The density of Mg3ZnO4 (Cmmm) should reach 4.23 g/cm³, within 0.01 g/cm³. The biaxial strain in the (001) plane needed for this is found from PBE calculations in the unnamed plane-wave code. Calculations are available only at the following settings: -1.2, 0, +1.2 and +2.4 %.

The search begins at 0 %, with a result of 4.30 g/cm³. The result is too high, and because stretching a crystal usually lowers its density, the next setting is +2.4 %. It yields 4.15 g/cm³. Drawing a straight line through the last two results puts the target near +1.1 %. At +1.2 %, the nearest setting, the value is 4.23 g/cm³. This is within the tolerance, which ends the search after three runs.

The complete sequence of runs is summarised below.

| strain (%) | density (g/cm³) |
|---|---|
| 0 | 4.30 |
| 2.4 | 4.15 |
| 1.2 | 4.23 |